Sought is the pressure at which KScZr2O6 (Pmm2) has a mean nearest-neighbour distance of 2.0368 Å (within 0.0020 Å). Calculations with PBEsol in VASP 6.6.1 are used for this. Runs may be carried out at 0, 3, 6 and 12 GPa, and at no other settings.

First, 0 GPa is tried. This gives 2.0716 Å. Because pressure usually brings the atoms closer together, a value that is too high indicates on which side the next setting should lie. The setting 3 GPa was taken and yielded 2.0623 Å. From a straight line through the last two results, the target is expected near 11.2 GPa. The run is made at 12 GPa and gives 2.0380 Å. The target of 2.0368 Å is reached within the tolerance. No further settings were tried.

The runs are summarised below in the order in which they were made.

| pressure (GPa) | mean nearest-neighbour distance (Å) |
|---|---|
| 0 | 2.0716 |
| 3 | 2.0623 |
| 12 | 2.0380 |